Finding the biaxial strain in the (001) plane at which GdBi2ClO4 (P4/mmm) reaches a target density

In this exercise, we look for the biaxial strain in the (001) plane at which GdBi2ClO4 (P4/mmm) has a density of 8.612 g/cm³, to within 0.020 g/cm³. The calculations use PBEsol in the unnamed code. The available runs cover -3, -2, -1 and 0 %, and no other settings.

At -1 %, the first calculation gives 8.548 g/cm³.

So far the value is too low. Since stretching a crystal usually lowers its density, the next run uses -3 %, which gives 8.764 g/cm³.

Drawing a straight line through the last two results, we expect the target at about -1.6 %. We run at the closest available setting, -2 %, and get 8.656 g/cm³.

No setting reaches the target. The neighbouring settings -2 % and -1 % give results on either side of 8.612 g/cm³, but neither is within the tolerance. The closest is -2 %, with 8.656 g/cm³. A straight line between the two results reaches 8.612 g/cm³ at about -1.6 %.